At which pressure does GaSb (zinc blende) attain a longitudinal speed of sound of 4.07 km/s within 0.01 km/s? I address this question with PET-OMAD-S in UPET. For this question I was limited to 0, 1, 2, 3 and 4 GPa.

The initial run at 0 GPa gives a value of 3.85 km/s. My first result, obtained at one limit of the settings, was below the target. With only one direction left to explore, I ran 1 GPa next and obtained 3.92 km/s. A linear estimate from the last two points gives about 3.1 GPa. I therefore run at 3 GPa, the nearest available setting, and get 4.06 km/s. This matches the target of 4.07 km/s within the tolerance, so I stopped the search after three runs.